# Crystals of space group Cmcm that contain nitrogen screened by volume per atom

Which of 10 crystals of space group Cmcm that contain nitrogen has a volume per atom of 16.94 Å³, within 0.30 Å³? We calculate the volume per atom with PET-OMat-S in UPET, one candidate at a time. We do not need to calculate the mean atomic mass. It is known for all candidates:

| candidate | mean atomic mass (u) |
|---|---|
| Hf3AlN | 115.29 |
| ZrTi2N3 | 38.16 |
| Ta3GeN | 125.90 |
| V3GeN | 47.89 |
| YSc3InN5 | 40.86 |
| Ta3N5 | 76.61 |
| Zr2HfAlN | 80.39 |
| Hf3N2O3 | 76.44 |
| Sc2AlN3 | 26.49 |
| Zr3VN | 67.72 |

To choose, we use what earlier results show for crystals of space group Cmcm that contain nitrogen. Those with a higher mean atomic mass mostly have a larger volume per atom as well.

We begin with ZrTi2N3 and get 10.58 Å³. The result is too low. We move to a higher mean atomic mass and take Hf3AlN (115.29 u). It gives 16.79 Å³. That is close enough to 16.94 Å³. This crystal is the one we wanted.